### Finding the pressure that gives AlPt (P2_13) a target volume per atom

Calculations with r2SCAN in GPAW are used to find out at which pressure the volume per atom of AlPt (P2_13) equals 14.456 Å³, to within 0.030 Å³. No run can be made at settings other than 0, 2, 4 and 8 GPa.

The search starts at 0 GPa, where the result is 14.599 Å³. So far the value is too high. It is known that pressure lowers the volume per atom, and this points to 2 GPa as the next setting. The run there returns 14.458 Å³. This result is within the tolerance, so the search ends here.